### Finding the shear strain between [001] and [110] that gives TiCoAs (half-Heusler) the mean nearest-neighbour distance I want

To find the shear strain between [001] and [110] at which TiCoAs (half-Heusler) has a mean nearest-neighbour distance of 2.3965 Å (within 0.0020 Å), I ran a series of r2SCAN calculations with VASP. We can run the calculation at 0, +1.5, +3 and +4.5 % and at no other setting.

A first calculation at 0 % comes out at 2.4110 Å. The first run used the setting at the very end of the range, and its result was too high, so the search continued with the settings on the only side left, beginning with +1.5 %. It gave 2.3968 Å. This is close enough to the target of 2.3965 Å, and the search ends after two runs.